We wish to identify which of 9 films with (11-20) faces that contain sulfur comes within 0.1 eV of an electron affinity of 4.4 eV. Each candidate is calculated separately in GPAW 26.7.0 with WC. The geometry of each crystal was fixed in advance by a relaxation with PBE. For each candidate, the band gap is known from earlier calculations and is shown below.

```
candidate         crystal structure   film  band gap (eV)
Cd2HgSeS2(11-20)               P3m1  4.3 Å           1.68
ZnS(11-20)                 wurtzite  3.8 Å           3.29
In2CS(11-20)                    R3m  7.7 Å           0.52
Pb2TeS(11-20)                  R-3m  8.9 Å           1.17
KBiS2(11-20)                   R-3m  8.3 Å           1.95
Cd2SeS(11-20)                   R3m  8.6 Å           1.42
GaAuTeS(11-20)                  R3m  8.5 Å           1.11
SnPb2SeS2(11-20)               P3m1  4.3 Å           1.40
Zn2SeS(11-20)                   R3m  7.9 Å           2.08
```

For films with (11-20) faces that contain sulfur, earlier results suggest a simple rule: where the band gap is larger, the electron affinity is mostly smaller. We let this rule guide the search. The first candidate is Cd2HgSeS2(11-20), with a calculated electron affinity of 4.1 eV. We are below the target, so we look for a smaller band gap. The choice falls on SnPb2SeS2(11-20), with 1.40 eV, which gives 3.1 eV. This is a step in the wrong direction, although the rule of thumb suggested otherwise. The band gap is clearly not all that counts, as the case of SnPb2SeS2(11-20) shows. Since the value is too low, the next candidate should have a smaller band gap. We take In2CS(11-20) (0.52 eV) and find 4.4 eV. With this result we have found the crystal we were looking for, and no further candidates need to be examined.